From 12 crystals that contain aluminium, a crystal is to be identified whose Young's modulus is 304.23 GPa, within 7.00 GPa. The Young's modulus is obtained one candidate at a time from PET-OMat-S calculations in UPET. The table below lists the formation energy of each candidate, as obtained in earlier calculations.

| candidate | formation energy (eV/atom) |
|---|---|
| AlGa2AsN2 (Pm) | -0.3767 |
| Al5Ni (P2/m) | -0.1452 |
| ZrHfAl2Pd2 (P-62m) | -0.7582 |
| Al5Cu2Ru3 (P2/m) | -0.5672 |
| Al4CoNi2Rh (Fmm2) | -0.7207 |
| Al3GaH12 (R-3m) | 0.0371 |
| Al2Cu2Pt (C2/m) | -0.5105 |
| Al6Sb2As3P (C2) | -0.3590 |
| NbAl2Ir (I-4m2) | -0.4801 |
| ScAl4GaN6 (Cm) | -1.3234 |
| Sc3Al3In2N8 (C2/m) | -1.0117 |
| AlGaInAs3 (Imm2) | -0.3330 |

The choice is guided by earlier results for crystals that contain aluminium: where the formation energy is higher, the Young's modulus mostly takes a smaller value.

The first crystal calculated is AlGa2AsN2, with a result of 119.98 GPa.

The result lies below the target. The next choice is therefore Sc3Al3In2N8, whose formation energy of -1.0117 eV/atom is lower. Its result is 303.82 GPa.

This crystal therefore satisfies the condition, and the search ends after two runs.